**Search over thickness of a film with (001) faces for a chosen work function in LuBi (rock salt)**

Runs with r2SCAN in VASP 6.6.1 are used to locate the thickness of a film with (001) faces at which the work function of LuBi (rock salt) equals 3.93 eV, within 0.01 eV. Runs can be set up at 9.2, 12.3, 15.3 and 18.4 Å. Intermediate settings are not possible.

At 18.4 Å the first run gives 4.03 eV. The starting setting was the end of the available range, and its value was too high. The search can move in one direction only. Next: 12.3 Å, giving 3.93 eV. The target was 3.93 eV, and this result is within tolerance. Done.